Goal: a net spin moment per atom of 1.299 μB (within 0.003 μB) for Mn2AlGa (Pmmm), to be reached by adjusting the thickness of a film with (110) faces. All runs used PBE in the unnamed code. We could run the calculations at 6.5, 8.7, 10.9 and 13 Å, and at no other settings.

A first calculation at 13 Å gave 1.293 μB.

The result of the first run, made at an end of the range of settings, was too low. That left only the settings on one side. 10.9 Å was tried next and gave 1.300 μB.

The result lay within the tolerance, so the search stopped there.